Task: find the biaxial strain in the (001) plane at which Na4AgCl5 (Immm) has a mean nearest-neighbour distance of 2.696 Å (tolerance 0.005 Å). Method: PBEsol, in VASP. Only the settings -4.5, -3, -1.5 and 0 % are available for calculation.

Starting at −1.5 %: 2.739 Å.

The value is too high. Given that stretching a crystal usually moves its atoms apart, the appropriate next setting is −3 %. The run with −3 % gives 2.697 Å. The result lies within the tolerance around the target 2.696 Å. The search stops after two runs.